# Search among crystals that contain lead for a target formation energy

Candidates: 11 crystals that contain lead. Target: a formation energy of -1.7487 eV/atom, within 0.1000 eV/atom. Method PBEsol, code VASP 6.6.1, one candidate per run. The volume per atom of each candidate is known from previous calculations:

```
candidate      structure  volume per atom (Å³)
Lu6ZnPbC2         P4/mmm                  20.7
CdPbAsP       I2_12_12_1                  28.0
Si2Pb               P3m1                  25.9
Cd4Sn3Pb           I-42m                  25.8
SnPbB2O6             R-3                  12.1
ZnPb2N2           I4/mmm                  17.9
SnPb4Se5          I4/mmm                  28.0
TaSnPb2O6         P4/mmm                  13.6
BaZrNbPbO6          Pmmm                  13.9
CaHfPb2O6           P4mm                  14.5
Zn2CdHg2PbS6          P1                  21.0
```

Earlier results for crystals that contain lead show that those with a larger volume per atom mostly have a higher formation energy. This guides the choice.

First calculated: SnPbB2O6, at -2.0502 eV/atom. Too low. The next choice is TaSnPb2O6, whose volume per atom is larger at 13.6 Å³. It yields -1.8006 eV/atom. The target value -1.7487 eV/atom is met by this crystal, and the search stops.